Determination of the shear strain between [1-100] and [11-20] that yields a target mean nearest-neighbour distance in BP (wurtzite)

For BP (wurtzite), the shear strain between [1-100] and [11-20] is sought at which the mean nearest-neighbour distance comes to 1.9389 Å, with a tolerance of 0.0010 Å. The runs are PET-OMat-S calculations performed in UPET. The available runs are restricted to 0, +2.25, +4.5 and +6.75 %, and no intermediate settings can be computed.

The initial run is made at +4.5 % and yields 1.9472 Å. The value exceeds the target. Since one run does not indicate the direction of change, a second calculation is made at +6.75 %. It gives 1.9387 Å. Since this is within the tolerance, the search terminates here, having required two runs.